### Finding the strain along [100] under uniaxial stress that gives GaAlP2 (P-4m2) a chosen transverse strain

The task here is to find the strain along [100] under uniaxial stress that brings the transverse strain of GaAlP2 (P-4m2) to 0.332 %, with a tolerance of 0.030 %. The answer comes from calculations with PBE using the unnamed code. Calculations are available only at the following settings: -1.5, -0.75, +0.75 and +1.5 %.

We start at +0.75 % and obtain -0.185 %.

The value so far is too low. Since a crystal that is stretched in one direction usually shrinks across it, the next setting should lie on the side this indicates, so we try -1.5 %. It gives 0.339 %. The search therefore ends after two runs, since the result is within the tolerance.